This search finds the pressure for which H5C9SClO (P-1) reaches a density of 1.80 g/cm³, with a tolerance of 0.01 g/cm³. Runs use HSE06+D3 in VASP. Calculations can be set up at 0, 0.5, 1 and 2 GPa and at no other settings.

The search begins at 0 GPa, with a result of 1.67 g/cm³.

The value is too low. Since pressure raises the density, the next run uses 0.5 GPa, which gives 1.74 g/cm³.

A straight-line estimate gives about 0.93 GPa. The nearest setting, 1 GPa, yields 1.80 g/cm³.

The result lies within the tolerance, and no further runs are needed.

The table below lists all runs described above, in the order in which they were made.

```
pressure (GPa)	density (g/cm³)
0	1.67
0.5	1.74
1	1.80
```